At which pressure does V2Zn2O7 (C2/m) reach a band gap of 2.15 eV, within 0.05 eV? This is determined by calculations with PBE in VASP. The permitted settings are 0, 3, 6 and 12 GPa. No other values can be requested.

The search starts at 0 GPa, which gives 2.23 eV.

3 GPa is run second. The first run used an extreme setting and gave too high a value, which leaves only settings on one side. The value for 3 GPa is 1.99 eV. No setting reaches the target. 0 GPa and 3 GPa are neighbouring settings whose results bracket 2.15 eV, but neither lies within the tolerance. The closest is 0 GPa, with 2.23 eV. Linear interpolation between the two results reaches 2.15 eV at about 1.0 GPa.